## Screening crystals of three elements for a target band gap

Out of 13 crystals of three elements, the goal is one with a band gap of 1.88 eV, within 0.10 eV. Candidates are calculated one after another with HSE06 in PySCF. Before these calculations, the structures had been relaxed with a different method, PBE. For each candidate the mean atomic mass is already available:

| candidate | structure | mean atomic mass (u) |
|---|---|---|
| AlInP2 | R3m | 50.94 |
| SrTiO3 | cubic perovskite | 36.70 |
| TaCu3S4 | P-43m | 62.48 |
| RbCuTe | P4/nmm | 92.20 |
| TaNbP4 | Cm | 66.29 |
| AlIn3P4 | Pmm2 | 61.92 |
| In2SbAs | P-4m2 | 106.58 |
| ZnSiN2 | P3m1 | 30.37 |
| Pb2SbI | P3m1 | 165.76 |
| LaYO3 | P3m1 | 55.16 |
| LaAlO3 | P3m1 | 42.78 |
| TaCu3Te4 | P-43m | 110.25 |
| Al2SeS | Pmn2_1 | 41.25 |

Earlier results for crystals of three elements show that those with a higher mean atomic mass mostly have a smaller band gap. That is a useful guide when choosing the next candidate.

1. For LaYO3, the first one tried, the band gap is 5.43 eV.
2. The result is above the target, so I moved to a crystal with a higher mean atomic mass, namely Pb2SbI (165.76 u). That gives 0.55 eV.
3. We are below the target, so I chose TaCu3Te4, which has a lower mean atomic mass (110.25 u). The calculation gives 1.95 eV.

The answer is TaCu3Te4, with 1.95 eV, found after three runs.